# The phonon-limited electron mobility at 300 K of ZnTe (zinc blende) as a function of strain along [111] under uniaxial stress

Calculations with PBEsol in Quantum ESPRESSO 7.5 are used to find the strain along [111] under uniaxial stress at which the phonon-limited electron mobility at 300 K of ZnTe (zinc blende) comes to 1413 cm²/(V s), to within 4 cm²/(V s). The mobility also draws on other calculations: HSE06 bands from VASP, and GGA electron–phonon couplings from Quantum ESPRESSO. Calculations are available only at 0, +1, +2 and +3 %.

The first run, at 0 %, gives 1425 cm²/(V s).

A value that is too high at the very edge of the range leaves only one direction open. Accordingly, +2 % is tried next, with a result of 1383 cm²/(V s).

The last two results, joined by a straight line, point to about +0.6 %. The nearest available setting is used, at +1 %, and gives 1410 cm²/(V s).

This lies within the tolerance, and no further runs are required.